A beginner's guide to choosing among crystals of space group Pm-3m that contain oxygen by elastic constant C11

Using PBEsol in the unnamed plane-wave code, we calculate the elastic constant C11 of one candidate at a time, looking among 10 crystals of space group Pm-3m that contain oxygen for one that gives 84.5 GPa within 20.0 GPa. Here is the mean nearest-neighbour distance for each candidate, as found in earlier calculations.

| candidate | mean nearest-neighbour distance (Å) |
|---|---|
| Ca3SnO | 2.5849 |
| NbO | 2.0956 |
| Sc3AlO | 2.3481 |
| La3InO | 2.7138 |
| Y3InO | 2.5555 |
| Sr3SnO | 2.7567 |
| WO | 2.0499 |
| Sc3InO | 2.3784 |
| La3ZrO | 2.7084 |
| Y3ScO | 2.5992 |

A useful pattern from earlier results: among crystals of space group Pm-3m that contain oxygen, a larger mean nearest-neighbour distance mostly comes with a lower elastic constant C11. We will use this as a guide.

To begin, we take Ca3SnO, which gives 118.6 GPa.

Too high. The next candidate should have a larger mean nearest-neighbour distance, so we take Y3ScO, at 2.5992 Å, and get 90.0 GPa.

This lies within the tolerance, so the search ends with this crystal.